Searching crystals that contain aluminium for a given band gap

The aim is to find, among 10 crystals that contain aluminium, a crystal with a band gap of 3.7 eV within 0.2 eV. Candidates are calculated one after another with PBE0@PBE in GPAW. The structures used here come from an earlier relaxation with PBEsol. For every candidate, the mean atomic mass is known in advance and given below.

```
candidate     structure  mean atomic mass (u)
Li3AlGa2S3O3         P1                    28
LuAlGa2O6            R3                    44
Al2GaIn3N6           Cm                    46
GaAlN2           P4/mmm                    31
BaAlGaO3F2        P-62c                    40
YAlO3          P6_3/mmc                    33
Al3Ga5N8             Cm                    34
AlAgS2             P3m1                    50
Al4BSb3As2           Cm                    63
AlInAs2           I-42d                    73
```

The choice here is guided by earlier results for crystals that contain aluminium: a higher mean atomic mass mostly comes with a smaller band gap. For AlInAs2, the first candidate, the calculated band gap is 2.1 eV. Since the value is too low, we turn to Al4BSb3As2, with a lower mean atomic mass of 63 u. The result is 2.0 eV. For Al4BSb3As2, the result moved away from the target. This shows that the mean atomic mass is not the whole story. The search goes on from here. To bring the value up, the search moves to a lower mean atomic mass. With 50 u, AlAgS2 is chosen, and it gives 3.6 eV. The result is close enough to 3.7 eV, so this crystal is the one the search was looking for.